I am searching 12 crystals of space group C2/m that contain tellurium for a Young's modulus of 102 GPa, within 3 GPa, calculating one candidate at a time with PET-OMat-S in UPET. Earlier calculations give the following mean nearest-neighbour distances for the candidates:

```
candidate,mean nearest-neighbour distance (Å)
Nb5Te2S2,2.61
AlGaInTe3,2.92
Pb4TeSeS2,3.06
Pb5TeSe4,3.11
RbKLa2Te4,3.35
FeCo2Te4,2.57
GeSn4PbTe6,3.13
Al2GaTe3,2.87
Cd4Te2SeS,2.87
Sr2MnTeO6,2.09
Pb7TeSe6,3.11
Hg4Te2SeS,2.90
```

Earlier results for crystals of space group C2/m that contain tellurium show that those with a larger mean nearest-neighbour distance mostly have a lower Young's modulus. I use this to choose the next candidate. Starting with AlGaInTe3, I get a Young's modulus of 52 GPa. That falls short, so I went to a smaller mean nearest-neighbour distance with FeCo2Te4 (2.57 Å): 101 GPa. Close enough to 102 GPa. This is the one.